Searching crystals that contain arsenic for a target Young's modulus

We search 11 crystals that contain arsenic for a Young's modulus of 204.8 GPa within 5.0 GPa, computing one candidate at a time with SevenNet-l3i5 in SevenNet. The following table shows, for each candidate, the volume per atom that earlier calculations report.

| candidate | structure | volume per atom (Å³) |
|---|---|---|
| B5As4P | R3m | 13.6 |
| MgBeSi2As4 | I-4 | 21.6 |
| GaIn4As5 | R3m | 28.5 |
| Ga2In4As5P | Cm | 27.1 |
| Ga4In2As5P | Cm | 25.1 |
| Al6AsN5 | P31m | 12.2 |
| In5SbAs3P | R3m | 30.4 |
| Al3SbAs2O12 | C2 | 15.0 |
| Rb3As5O9 | P31m | 22.0 |
| Al2AsP | R-3m | 17.3 |
| Al3Ga3AsP5 | Cm | 21.2 |

Past results for crystals that contain arsenic guide the search. In these crystals a larger volume per atom mostly means a lower Young's modulus. Rb3As5O9 comes first, with a Young's modulus of 15.5 GPa. Since the value falls short of the target, Al6AsN5 comes next, with a smaller volume per atom of 12.2 Å³. It gives 204.5 GPa. That matches the target of 204.8 GPa, and the search ends after two runs.